This section identifies which of 9 crystals of space group P-3m1 has a Debye temperature of 183.69 K, within 10.00 K. The Debye temperature is calculated for one candidate at a time with SevenNet-0 in SevenNet. The table below lists the mean nearest-neighbour distance of each candidate, taken from earlier calculations.

| candidate | mean nearest-neighbour distance (Å) |
|---|---|
| LaYAl2O6 | 1.96 |
| Mo4BP2C | 2.26 |
| Pb2SeS | 3.05 |
| Al6Co2NiRu3 | 2.53 |
| Ba3Ti2TaO9 | 2.19 |
| Hf2TiCN2 | 2.23 |
| Pb3SeS2 | 3.03 |
| Nb2GeO6 | 2.09 |
| Al2GaF9 | 1.83 |

Earlier results for crystals of space group P-3m1 show that those with a larger mean nearest-neighbour distance mostly have a lower Debye temperature. This trend guides the choice of candidates.

1. Calculated first, Ba3Ti2TaO9 has a Debye temperature of 474.29 K.
2. A result above the target calls for a crystal with a larger mean nearest-neighbour distance. The next candidate, Pb2SeS (3.05 Å), gives 179.48 K.

This crystal thus meets the target of 183.69 K within the tolerance and ends the search after two runs.